**BaSn5 (P6/mmm): setting the lattice parameter a by share of Sn replaced by Ga**

Target: a lattice parameter a of 5.1624 Å ± 0.0500 Å for BaSn5 (P6/mmm), by adjusting the share of Sn replaced by Ga. Calculations: SevenNet-0, SevenNet. The calculations can be run at 0, 20, 60, 80 and 100 % and at no other settings.

Starting at 80 %, the result is 4.8242 Å. The value is too low. With a single point the direction is unclear, so we try 100 %, which gives 4.6799 Å.

A straight line through the two latest runs hits the target near 33 %, so the next run is at 20 %. It gives 5.3052 Å. With the target between 20 % and 80 %, 60 % is the next setting. The result is 5.0347 Å. The search ends without a match. The target of 5.1624 Å falls between the results of the neighbouring settings 20 % and 60 %, and both miss it by more than the tolerance. 60 % comes closest, at 5.0347 Å. Linear interpolation puts the target near 41 %.